This search covers 14 crystals that contain niobium. The target is a phonon-limited resistivity at 300 K of 23.00 μΩ cm, with a tolerance of 1.00 μΩ cm, and I calculate the candidates singly with r2SCAN in the unnamed code. For each candidate, the Drude plasma energy from earlier calculations is listed below.

```
candidate,Drude plasma energy (eV)
TaNb2CN2 (P3m1),3.83
NbMo3 (Immm),7.60
NbW2CN2 (P3m1),4.30
TaNbN2 (P-3m1),4.52
Ta2NbCN2 (Pm),3.62
HfNbN2 (Pmm2),4.06
NbMoSi (Fmmm),4.13
MgNbPt2 (P4/mmm),5.54
TaNbMo2 (Heusler),8.09
HfNbSi (Ima2),3.83
NbAl (I4_1/amd),4.47
ZrNbCN (P3m1),3.31
NbRh3 (Cu3Au type),5.72
TaNb3 (Fm-3m),8.95
```

Among crystals that contain niobium, earlier results show that a higher Drude plasma energy mostly goes with a lower phonon-limited resistivity at 300 K. I let this guide which candidate to try.

1. I started with MgNbPt2. Its phonon-limited resistivity at 300 K comes out as 9.95 μΩ cm.
2. The value is too low. So the next pick is Ta2NbCN2, whose Drude plasma energy is lower, at 3.62 eV. It gives 27.06 μΩ cm.
3. Drawing a straight line through the two latest results suggests a Drude plasma energy of roughly 4.08 eV. The closest remaining crystal is HfNbN2, at 4.06 eV, which yields 37.90 μΩ cm.
4. The rule of thumb failed for HfNbN2, whose result moved away from the target. The Drude plasma energy alone does not settle it, so the search continues. Since the result is too high, I moved to TaNbN2, whose Drude plasma energy is higher at 4.52 eV. The result is 21.72 μΩ cm.
5. From a linear estimate over the last two runs, the Drude plasma energy should be about 4.48 eV. The closest remaining candidate is NbAl at 4.47 eV, which gives 22.69 μΩ cm.

This crystal is the one that matches the target of 23.00 μΩ cm, so the search is complete.